At which pressure does the lattice thermal conductivity at 300 K of GaN (wurtzite) come to 241.5 W/(m K), within 3.0 W/(m K)? Calculations with PBEsol in VASP 6.6.1 answer the question. Runs exist only at the following settings: 0, 2.5, 5 and 7.5 GPa.

Starting at 5 GPa, the calculation gives 257.6 W/(m K). The result exceeds the target. To learn which way to move, we add a run at 2.5 GPa and get 241.0 W/(m K). With this result inside the tolerance, the search is complete.